We want to find the strain along [010] under uniaxial stress at which ZrHfO4 (Pmmn) has a minimum direct gap of 3.96 eV, within 0.01 eV. The runs are done with PBEsol, using SIESTA 5.4.2. The calculations are limited to a fixed set of settings, namely 0, +1, +2 and +3 %, and no values in between are available.

We begin at 0 % and obtain 4.09 eV. With the first run at one end of the range and its value too high, there is only one direction left to search. +2 % comes next and yields 4.00 eV. A straight line through the last two runs reaches the target at about +2.9 %. The nearest available setting is +3 %, and it gives 3.96 eV. This result is within the tolerance, so the search is finished.

For reference, all of these runs are collected here in the order they were carried out.

| strain (%) | minimum direct gap (eV) |
|---|---|
| 0 | 4.09 |
| 2 | 4.00 |
| 3 | 3.96 |